For Ni2Cu3AgSn2 (Amm2), the pressure is varied until the calculated lattice parameter c equals 9.258 Å within 0.020 Å. All runs use PBE in VASP. Calculations are available only at the settings 0, 4, 8, 12 and 16 GPa.

A first calculation at 0 GPa gives a value of 9.478 Å. At this stage the value was too high. It is known that pressure usually shortens the lattice parameters. The search therefore turned to 8 GPa, and the result was 9.265 Å. This meets the target of 9.258 Å within the tolerance, and the search concludes after two runs.